# A target effective electron mass among crystals of space group Amm2

This part of the data set looks for a crystal among 11 crystals of space group Amm2 whose effective electron mass is 0.530 mₑ, to within 0.020 mₑ. Candidates are calculated one after the other with PBE in GPAW 26.7.0.

The table below shows the band gap of every candidate, as known from earlier calculations.

| candidate | band gap (eV) |
|---|---|
| GeSnC14 | 1.9 |
| NaScZr2O6 | 3.2 |
| ZrHf2GeO8 | 2.5 |
| BaTiO3 | 2.4 |
| La4Se3S2O2 | 1.0 |
| Cs4Ag2BiSb | 0.9 |
| ZrHf2SiO8 | 3.6 |
| Si14GeSn | 0.4 |
| CaSn2PbO6 | 1.6 |
| ZrHf2SnO8 | 3.0 |
| ZrGeO3 | 2.5 |

Among crystals of space group Amm2, earlier results indicate that a larger band gap mostly goes with a larger effective electron mass, so the search was steered by the band gap of each candidate.

For CaSn2PbO6, the first crystal tried, the result is 0.251 mₑ. The value falls short, so ZrHf2GeO8 is calculated next, as its band gap of 2.5 eV is larger. This gives 0.742 mₑ. Drawing a straight line through the two most recent results places the target near a band gap of 2.1 eV. The nearest remaining candidate is GeSnC14 (1.9 eV), which yields 0.519 mₑ. This crystal is the one that was looked for, and the search stopped here.